Finding the biaxial strain in the (0001) plane that gives HfTiSi (P6_3/mmc) a chosen density

We want the biaxial strain in the (0001) plane at which HfTiSi (P6_3/mmc) has a density of 8.46 g/cm³. A deviation of up to 0.02 g/cm³ is acceptable. The calculations use PET-OMAD-S in UPET. Runs are available only at -1.2, 0, +1.2 and +2.4 %.

The search starts at 0 %, which gives 8.61 g/cm³.

At this point the value is too high. A known fact helps here: stretching a crystal usually lowers its density. It points the search toward +1.2 %. The value for +1.2 % is 8.47 g/cm³. The result is close enough to 8.46 g/cm³. The search is complete after two runs.